Which of 8 crystals that contain aluminium has a band gap of 3.17 eV, within 0.08 eV, was determined by calculating the band gap of the candidates one by one with LDA in Quantum ESPRESSO 7.5. All calculations were performed on geometries previously relaxed with PBEsol. The table below summarizes the mean atomic mass of the candidates, which was known prior to the search.

```
candidate	structure	mean atomic mass (u)
AlCuO2	P6_3/mmc	30.63
AlN	zinc blende	20.49
Al2CoPt	P2_1	76.99
Al5Co3Cu4	Cmm2	47.16
AlGa2N3	Immm	34.74
Al3P2N	Imm2	26.15
Al2SeS	Pmn2_1	41.25
SrZrAl2O6	P4/mmm	32.88
```

For crystals that contain aluminium, earlier results indicate that the band gap is mostly smaller when the mean atomic mass is higher. This relation was applied in selecting the candidates. For AlCuO2, the first candidate, the band gap was calculated as 2.00 eV. The value being below the target, the next candidate was AlN, which has a lower mean atomic mass (20.49 u). It gave 3.22 eV. Since this result lies within the tolerance, the search was concluded with this crystal.